### A crystal with a target minimum direct gap from a set of crystals of space group C2/m

The aim is to find which of 16 crystals of space group C2/m has a minimum direct gap of 1.08 eV, within 0.10 eV. The minimum direct gap is calculated with r2SCAN in GPAW, one candidate at a time. Earlier calculations give the formation energy of each candidate, listed below.

| candidate | formation energy (eV/atom) |
|---|---|
| HfWO5 | -2.8943 |
| Pb8TeSe7 | -0.6451 |
| Hf2SiGeO8 | -2.9022 |
| TiPt2SnS8 | -0.6981 |
| Li2ScBiS4 | -1.4413 |
| V2CdO6 | -2.2719 |
| Pb6Te2SeS3 | -0.6010 |
| Pb6SeS5 | -0.6801 |
| Sr2SO5 | -2.4591 |
| Al2O3 | -3.2519 |
| Cd2Pb3Se5 | -0.6450 |
| Zr2HfTiS8 | -1.7417 |
| Pb4TeSe2S | -0.6137 |
| Hg2Pb3Se5 | -0.4463 |
| TaSeN | -0.8526 |
| SiGe2 | 0.0120 |

Earlier results for crystals of space group C2/m show that those with a higher formation energy mostly have a smaller minimum direct gap, which guides the choice.

The search begins with Pb4TeSe2S, at 0.74 eV. Too low, so we move to a lower formation energy: TaSeN, with -0.8526 eV/atom, gives 1.03 eV. This lies within tolerance, so this crystal is the one sought.